# Matching a required substitution energy across gallium-doped crystals that contain oxygen

The aim was to find, among 11 gallium-doped crystals that contain oxygen, a crystal whose substitution energy equals -1.6 eV to within 0.2 eV. Each candidate was calculated in turn using PET-MAD-S 1.6 in UPET 0.3.1. The table below gives the distance to the site's neighbours of every candidate as known from previous calculations.

```
candidate  crystal structure                                                               defect  mean distance to neighbours (Å)
CaCuO2                P4/mmm                                           Ga-doped, cell of 32 atoms                             1.89
HfSnO4                  Cmmm                                           Ga-doped, cell of 24 atoms                             2.01
SiGeO4                  Cmmm  Ga-doped, +1.6% biaxial strain in the (001) plane, cell of 24 atoms                             1.95
MgZnO2                  C2/m                                           Ga-doped, cell of 36 atoms                             2.04
SiGe2SnO8               C2/m                                           Ga-doped, cell of 48 atoms                             1.96
Zn2CdO3                 P3m1                                           Ga-doped, cell of 36 atoms                             1.85
InSnBrO3                Pmmm                                           Ga-doped, cell of 24 atoms                             2.10
AlInCdO4                Imma                                           Ga-doped, cell of 28 atoms                             1.93
LiCd5O3F5                R3m                                           Ga-doped, cell of 28 atoms                             1.88
MgZn2CdO4               Pmm2    Ga-doped, −3% biaxial strain in the (100) plane, cell of 32 atoms                             1.86
Mg3CuO4                Pm-3m                                           Ga-doped, cell of 32 atoms                             1.99
```

The selection relied on a trend seen in earlier results for gallium-doped crystals that contain oxygen, in which a larger distance to the site's neighbours usually accompanies a higher substitution energy. The first candidate, Ga-doped HfSnO4, gave a substitution energy of 7.6 eV. With the result above the target, the search moved to Ga-doped Zn2CdO3, whose distance to the site's neighbours is smaller at 1.85 Å, and obtained -2.7 eV. Linear estimation from the two most recent results points to a distance to the site's neighbours of about 1.87 Å. Among the remaining crystals, Ga-doped LiCd5O3F5, with 1.88 Å, is closest and gave -1.8 eV. As the value lies within the tolerance, this is the crystal sought, found after three runs.